Worked exercise: searching crystals that contain platinum for a given maximum zone-centre phonon frequency without LO shift

We are given 14 crystals that contain platinum. We look for one whose maximum zone-centre phonon frequency without LO shift equals 281.6 cm⁻¹ to within 2.0 cm⁻¹. Each candidate is calculated separately with EAM in LAMMPS 22 Jul 2025. Earlier calculations provide one number per candidate, the bulk modulus. The table shows them.

<table>
<tr><th>candidate</th><th>structure</th><th>bulk modulus (GPa)</th></tr>
<tr><td>Fe2Ni5Pt</td><td>Pmm2</td><td>175</td></tr>
<tr><td>Fe3CoPt8</td><td>P2/m</td><td>258</td></tr>
<tr><td>FeNi2Pt</td><td>Pmma</td><td>182</td></tr>
<tr><td>NiCu7Ag2Pt2</td><td>Pmm2</td><td>121</td></tr>
<tr><td>FeNiPdPt</td><td>R3m</td><td>177</td></tr>
<tr><td>Fe3Ni7Pt2</td><td>Pmmm</td><td>180</td></tr>
<tr><td>Ni2PdPt</td><td>I-4m2</td><td>203</td></tr>
<tr><td>Fe3Co4Pd4Pt</td><td>Pmm2</td><td>184</td></tr>
<tr><td>Fe3Pt5</td><td>Pm</td><td>219</td></tr>
<tr><td>Fe5Co4Ni3Pt2</td><td>P4mm</td><td>191</td></tr>
<tr><td>Fe2Co3Ni2Pt7</td><td>P4mm</td><td>222</td></tr>
<tr><td>Ni4Pt</td><td>C2/m</td><td>197</td></tr>
<tr><td>NiPdPt</td><td>P3m1</td><td>213</td></tr>
<tr><td>Fe2Ni3Pt3</td><td>Pmm2</td><td>189</td></tr>
</table>

We can use a trend found in earlier results for crystals that contain platinum. In these crystals, the maximum zone-centre phonon frequency without LO shift is mostly lower where the bulk modulus is higher. That guides our choice.

A first calculation for Fe2Ni5Pt yields a maximum zone-centre phonon frequency without LO shift of 303.1 cm⁻¹. The last result lies above the target. We pick Ni4Pt, since its bulk modulus of 197 GPa is higher. Its result is 297.4 cm⁻¹. From the last two points, a straight line predicts a bulk modulus of roughly 258 GPa. The nearest remaining crystal is Fe3CoPt8, with 258 GPa. It yields 224.8 cm⁻¹. A straight line through the last two results puts the target at a bulk modulus of about 210 GPa. Of the remaining crystals, NiPdPt comes nearest, with 213 GPa. It gives 240.1 cm⁻¹. The result falls short of the target. The next candidate should have a lower bulk modulus. We take Ni2PdPt, whose bulk modulus is 203 GPa, and obtain 243.0 cm⁻¹. The results so far, together with the rule that guided the search, place the wanted crystal at a bulk modulus between 197 GPa and 203 GPa. None of the untried candidates has a bulk modulus in that range. The closest result was that of Ni4Pt, at 297.4 cm⁻¹. The search therefore ends here without a match.